**Screening crystals that contain titanium for a chosen value of density of states near the Fermi level**

I want to find which of 10 crystals that contain titanium has a density of states near the Fermi level of 0.9 states/eV per atom, within 0.1 states/eV per atom. I calculate the density of states near the Fermi level one candidate at a time with PBE in VASP. I list the volume per atom of each candidate here, as known from earlier calculations.

| candidate | structure | volume per atom (Å³) |
|---|---|---|
| TiV2CN2 | P-6m2 | 9.26 |
| TiWN | P3m1 | 12.28 |
| TiMo5 | P4/mmm | 15.82 |
| ZrTi2N3 | P-3m1 | 10.45 |
| TiTa | R-3m | 18.05 |
| Ti2ZnPt | P4mm | 15.78 |
| ZrTiC2 | P-6m2 | 11.50 |
| TiVCN | R3m | 9.35 |
| Ti2Ni | antifluorite | 16.65 |
| Ti2AlRh | P4/mmm | 15.59 |

Among crystals that contain titanium, a larger volume per atom has mostly gone with a higher density of states near the Fermi level in earlier results, so I let that guide which candidate to try.

For Ti2Ni, the first candidate, I get 1.9 states/eV per atom. To bring the value down I go to a smaller volume per atom: ZrTi2N3 at 10.45 Å³ gives 0.4 states/eV per atom. Drawing a straight line through the two most recent results, the target corresponds to a volume per atom of roughly 12.52 Å³. Of the candidates left, TiWN (12.28 Å³) is nearest, and its result is 0.4 states/eV per atom. The value falls short, so the next candidate is Ti2AlRh, with the larger volume per atom of 15.59 Å³. I get 1.1 states/eV per atom. After four runs, I have not found a suitable crystal. The results and the search rule place the wanted volume per atom between 12.28 Å³ and 15.59 Å³, and no remaining candidate lies there. Ti2AlRh came closest, with 1.1 states/eV per atom.